# Screening crystals of space group Pmmm that contain ruthenium by longitudinal speed of sound

We look among 11 crystals of space group Pmmm that contain ruthenium for one whose longitudinal speed of sound is 5.59 km/s, to within 0.04 km/s. Each candidate is calculated separately with MACE-MPA-0 in MACE. Known beforehand, the mean atomic mass of the candidates:

```
candidate    mean atomic mass (u)
MnPdPtRu                      114
Ni2RuMo                        79
NiPtRu2                       114
NbCoRuMo                       87
TiCoPtRu                      101
NbCoIrRu                      111
CoNiPtRu                      103
CoIrRuW                       134
BaSrZrRuO6                     51
Al6CoRh3Ru2                    61
CoNiRu2                        80
```

Earlier results on crystals of space group Pmmm that contain ruthenium link the two properties. Where the mean atomic mass is higher, the longitudinal speed of sound is mostly lower, and this guides which candidate to try.

CoNiRu2 first. Its longitudinal speed of sound is 6.42 km/s.

Above target. Next is MnPdPtRu, with a higher mean atomic mass of 114 u. Result: 5.03 km/s.

A straight line through the last two results puts the target at a mean atomic mass of about 100 u. Of the candidates left, TiCoPtRu comes nearest, at 101 u, and gives 5.47 km/s.

Too low. So next a crystal with a lower mean atomic mass: NbCoRuMo, whose mean atomic mass is 87 u. It gives 5.57 km/s.

That matches the target of 5.59 km/s, so this crystal is the one, found after four runs.